Finding the strain along [001] under uniaxial stress that gives Ge3SnO8 (Cmmm) a chosen band gap

This section records a search for the strain along [001] under uniaxial stress at which the band gap of Ge3SnO8 (Cmmm) equals 0.98 eV to within 0.02 eV. All runs used PBE in VASP. Only the settings -4.5, -3, -1.5 and 0 % are open to calculation here.

A first calculation at 0 % gives 0.84 eV.

The first run was at an extreme setting and gave a value that was too low. Only settings on one side of it remain, so I continued with -1.5 %, which gives 0.99 eV. This is within the tolerance, so I ended the search here.